Among 9 crystals of space group P3m1 that contain platinum, one with a transverse speed of sound of 2.62 km/s (tolerance 0.05 km/s) is sought. Candidates are calculated one by one using PET-MAD-S 1.6 in UPET.

For guidance, the mean atomic mass of each candidate is known and tabulated here.

\begin{tabular}{lr}
\hline
candidate & mean atomic mass (u) \\
\hline
CuPtIrRu & 137.98 \\
Ti2AlPt & 79.45 \\
Al3CuPt & 67.91 \\
InAuPtSn & 156.40 \\
TiAl2Pt & 74.23 \\
PdPtSbAs & 124.55 \\
InHgPt & 170.16 \\
PdPtPbSb & 157.62 \\
Al2CuPt & 78.15 \\
\hline
\end{tabular}

For crystals of space group P3m1 that contain platinum, earlier results link a higher mean atomic mass to a mostly lower transverse speed of sound. The next candidate is chosen on that basis.

The search begins with Ti2AlPt, for which the result is 1.90 km/s. The value falls short of the target. Next is Al3CuPt, which has a lower mean atomic mass (67.91 u). Result: 3.32 km/s. Fitting a straight line to the last two results gives a mean atomic mass near 73.60 u. TiAl2Pt, with 74.23 u, is closest among those left and returns 2.64 km/s. That matches the target of 2.62 km/s, so this crystal is the one sought. The search is complete after three runs.